The aim is to find, among 10 crystals of four elements, a crystal whose effective electron mass is within 0.02 mₑ of 0.35 mₑ. Each candidate is calculated in turn with r2SCAN+rVV10 in VASP. All crystal structures were relaxed beforehand with PBEsol. Values of minimum direct gap for all candidates, taken from earlier calculations, are as follows.

| candidate | minimum direct gap (eV) |
|---|---|
| ScTaGe2O6 (Pmm2) | 2.5 |
| In2Ag2GeS6 (Cc) | 1.2 |
| SiGeSn2N4 (Pmc2_1) | 1.4 |
| Ba2ScTaO6 (Pmm2) | 1.7 |
| ZnAlInO4 (R3m) | 2.4 |
| Li2La2Ti3O10 (I4/mmm) | 2.6 |
| Al2GaBAs4 (P-42m) | 1.3 |
| Ti2SnPb3O9 (P4mm) | 2.5 |
| Y2Tl2S3O (Pm) | 2.2 |
| LaLuMgSe4 (I4mm) | 2.0 |

Previous results for crystals of four elements link a larger minimum direct gap mostly to a larger effective electron mass, and the choice is based on this.

The first candidate, Ba2ScTaO6, gives 0.50 mₑ. This is too high, so a crystal with a smaller minimum direct gap follows: In2Ag2GeS6 (1.2 eV), which gives 0.23 mₑ. A straight line through the last two points gives a minimum direct gap of about 1.4 eV. We take SiGeSn2N4, whose minimum direct gap of 1.4 eV is nearest among those left, and obtain 0.28 mₑ. After three runs, the search (target: 0.35 mₑ) ended without a match. The results and the guiding rule point to a minimum direct gap between 1.4 eV and 1.7 eV, yet no remaining candidate lies in that interval. The closest result was 0.28 mₑ, for SiGeSn2N4.